## Matching a wanted ionisation energy across films with (110) faces that contain fluorine

Target: an ionisation energy of 6.7 eV within 0.2 eV, among 9 films with (110) faces that contain fluorine. Each candidate is calculated in turn with HSE06 in VASP. Geometries come from a relaxation with PBEsol.

From previous calculations, the candidates have the following band gaps:

```
candidate        crystal structure                     film  band gap (eV)
KF(110)                          –   11 Å, K at the surface           6.22
Mg3ClF5(110)                     –  10 Å, Cl at the surface           4.21
Cs2PtBr4F2(110)                  –    8 Å, F at the surface           2.90
SrF2(110)                 fluorite                   14.3 Å           7.12
ZrNF(110)             half-Heusler                    5.5 Å           3.69
MgF2(110)                        –   10 Å, F at the surface           8.02
Cs2WCl4F2(110)                   –    7 Å, F at the surface           0.83
CsF(110)                 rock salt                    4.3 Å           5.78
PdF4(110)                   I4_1md                    9.3 Å           1.50
```

Previous results for films with (110) faces that contain fluorine mostly pair a larger band gap with a higher ionisation energy, and candidates are chosen accordingly.

1. First candidate: KF(110), 7.1 eV.
2. Above the target, so a smaller band gap is tried next. CsF(110), at 5.78 eV, gives 6.6 eV.

Match found after two runs: this crystal meets 6.7 eV within tolerance.